# Candidate search for a specified mean nearest-neighbour distance among crystals of space group P4/nmm

This search looked for a crystal among 13 crystals of space group P4/nmm whose mean nearest-neighbour distance was 2.61 Å to within 0.03 Å. Each candidate was calculated separately with PBE+D3(BJ) in the unnamed code.

Each candidate is listed below with its mean atomic mass, which was known before the search.

| candidate | mean atomic mass (u) |
|---|---|
| GaBi | 139.35 |
| LaBiS2O | 85.60 |
| SrIF | 77.84 |
| LaBiSe2O | 104.37 |
| LaIO | 93.94 |
| BaBiS2F | 85.89 |
| LaBiTe2O | 123.82 |
| WSe3 | 105.19 |
| NaHO | 13.33 |
| LaTe2 | 131.37 |
| CdSnO2 | 65.78 |
| YBiS2O | 75.60 |
| MnS | 43.50 |

In earlier results for crystals of space group P4/nmm, a larger mean nearest-neighbour distance was mostly found where the mean atomic mass was higher. This trend guided the search.

The first candidate was CdSnO2, with a mean nearest-neighbour distance of 2.23 Å.

The value was too low. The search moved to a higher mean atomic mass with LaIO (93.94 u), which gave 2.75 Å.

A straight line through the last two results put the target at a mean atomic mass of about 86.36 u. Of the remaining candidates, BaBiS2F came nearest, with 85.89 u, and it gave 2.63 Å.

The tolerance was met with this crystal, and the search ended.